Which of 9 crystals that contain yttrium has a band gap of 4.886 eV, within 0.200 eV? The band gap is calculated with PBE in GPAW 26.7.0, one candidate at a time.

We start from known values. The volume per atom of each candidate has been calculated before, and the table shows the results.

```
candidate  structure  volume per atom (Å³)
YGaP2           P3m1                 26.31
YTlGe           Cmcm                 24.44
YCo5          P6/mmm                 13.83
CaYAgGe         C2/m                 25.18
YNbO4          P-4m2                 11.65
Y2Si2O7        Fd-3m                 10.36
LaYCo4P4        C2/m                 14.71
NaYO2           R-3m                 14.08
YVO4          I4_1/a                 12.03
```

Since earlier results for crystals that contain yttrium show the band gap mostly falling as the volume per atom rises, we choose candidates with this in mind.

Our first choice is YNbO4, which gives 1.715 eV. We are below the target, so we move to Y2Si2O7, with a smaller volume per atom of 10.36 Å³. Its result is 4.986 eV. That matches the target of 4.886 eV, and the search is complete.